The question is which biaxial strain in the (001) plane gives CaPbTe2 (P4/mmm) a mean nearest-neighbour distance of 3.2435 Å, within 0.0009 Å. It was answered by calculations with PBE in VASP 6.6.1. Bear in mind that we can only look at 0, +0.8, +1.6 and +2.4 %, since those are the settings for which runs can be done here.

The first run, at +2.4 %, gives 3.2262 Å. The first run sat at one end of the available settings and its value came out too low. That leaves only the settings on one side, so the next run uses +0.8 %, which gives 3.2379 Å. A straight line through the last two runs reaches the target at about +0.03 %. The nearest available setting is 0 %, which gives 3.2439 Å. The search is finished: the result lies within the tolerance, reached in three runs.